To determine the biaxial strain in the (010) plane at which Si3GeSn4 (Pmm2) attains a strain normal to the plane of 0.64 %, within 0.10 %, a series of PBE calculations was carried out in CP2K 2026.2. Only the settings -2.4, -1.2, +1.2 and +2.4 % can be examined, as the runs are restricted to these values.

Starting at +1.2 %, the calculation gives -0.69 %. It is known that a crystal that is stretched in a plane usually gets thinner across it. As the result so far was too low, the search continued with -2.4 %, yielding 1.56 %. From the last two runs, a linear estimate puts the target at roughly -0.9 %. The closest setting that can be used is -1.2 %, where the value is 0.69 %. This lies within the tolerance, and the search ended there.